## Searching crystals that contain magnesium for a target volume per atom

The task: find one of 15 crystals that contain magnesium whose volume per atom is 21.087 Å³, within 0.700 Å³. We calculate candidates one by one with MACE-MPA-0 in MACE. Each candidate comes with a known mean atomic mass, listed below.

```
candidate             mean atomic mass (u)
BaMgGe (P4/nmm)                       78.1
Li2MgPb (P6_3/mmc)                    61.3
MgIn (CsCl type)                      69.6
MgSnS3 (Cm)                           47.8
MgHfSi (P6_3/mmc)                     77.0
MgAl4 (I4/mmm)                        26.4
KMgSb (P6_3mc)                        61.7
Mg3Zn5O8 (Amm2)                       33.0
Mg4Ta2S9 (P-3c1)                      49.8
BaMgGa4 (Pmmm)                        73.4
MgZn2S3 (P3m1)                        41.9
MgSiP2 (P3m1)                         28.6
Mg14MnCuO16 (P4/mmm)                  22.3
MgZn2CdSi2O8 (C2)                     32.3
MgAg2GeSe4 (I-4)                      78.6
```

For crystals that contain magnesium, earlier results link the two properties: when the mean atomic mass is higher, the volume per atom is mostly larger. We choose candidates with this in mind.

The search begins with BaMgGe, at a volume per atom of 29.238 Å³. This is too high. So we pick a crystal with a lower mean atomic mass: Li2MgPb, with 61.3 u. It gives 22.720 Å³. The result lies above the target. The next candidate needs a lower mean atomic mass. We take MgSnS3 (47.8 u) and get 22.658 Å³. Above the target. Next comes MgZn2S3, with a lower mean atomic mass of 41.9 u. It gives 21.232 Å³. That matches the target of 21.087 Å³, and we stop here after four runs.